The task is to pick, from 9 crystals that contain strontium, one with a density of states near the Fermi level of 0.324 states/eV per atom, allowing 0.020 states/eV per atom either way. The density of states near the Fermi level of each candidate is calculated with PW91 in FLEUR, one at a time. The structures themselves come from an earlier relaxation with PBEsol, not from the method used for the properties. The table below gives the known mean atomic mass of each candidate.

| candidate | structure | mean atomic mass (u) |
|---|---|---|
| Sr2ZrOsO6 | P4/mmm | 55 |
| SrCu2Ge2 | I4/mmm | 72 |
| Sr2TiNbO6 | I4/m | 41 |
| Sr2ZrRuO6 | P4/mmm | 46 |
| SrPt5 | P6/mmm | 177 |
| SrCuO2 | Cmcm | 46 |
| SrNi2Ge2 | I4/mmm | 70 |
| SrRuO3 | cubic perovskite | 47 |
| SrMnPbBi | I4/mmm | 140 |

For crystals that contain strontium, earlier results show that the mean atomic mass and the density of states near the Fermi level mostly rise together, so that a higher mean atomic mass goes with a higher density of states near the Fermi level. We used this trend to pick the next candidate.

First we calculate SrCuO2, which gives 0.170 states/eV per atom. Since we are below the target, we look for a higher mean atomic mass. For SrCu2Ge2 it is 72 u, and the result is 0.313 states/eV per atom. This crystal is therefore the one we set out to find, with 0.324 states/eV per atom as the target, and no further candidates needed checking.